The search looks among 14 crystals that contain lutetium for one with a minimum direct gap of 3.43 eV, within 0.20 eV. Each candidate is calculated in turn with PBE in VASP 6.6.1. The following table shows the formation energy for each candidate, taken from earlier calculations.

```
candidate,formation energy (eV/atom)
Lu2AlGaO6 (Cm),-2.9186
LuYSc2O6 (R32),-3.4240
LaLuAl2O6 (R32),-3.2893
KLuTi2O6 (Amm2),-2.9912
LuSc3AlN5 (R3m),-1.6983
LuScSe3 (R-3c),-1.4899
NaLuZr2O6 (Fm-3m),-2.8428
LuIn2N3 (Immm),-0.3730
LuAl2BiO6 (P4/mmm),-2.5701
CsLuTeSe (Pmm2),-1.2581
LuTlTeSe (R3m),-1.1703
LuScAl2O6 (P4/mmm),-2.9989
LuAgPF (R3m),-1.5469
LuAl3O6 (R-3),-3.0821
```

In crystals that contain lutetium, the formation energy and the minimum direct gap mostly move in opposite directions, as earlier results show. Those with a higher formation energy thus tend to have a smaller minimum direct gap. This guided the search.

1. The first candidate is CsLuTeSe. Its minimum direct gap is 1.55 eV.
2. The result is below the target. So the next candidate has a lower formation energy: NaLuZr2O6, at −2.8428 eV/atom. It gives 2.20 eV.
3. The value is too low. The search moves to a lower formation energy. LuYSc2O6, with −3.4240 eV/atom, gives 3.53 eV.

This crystal is therefore the one sought.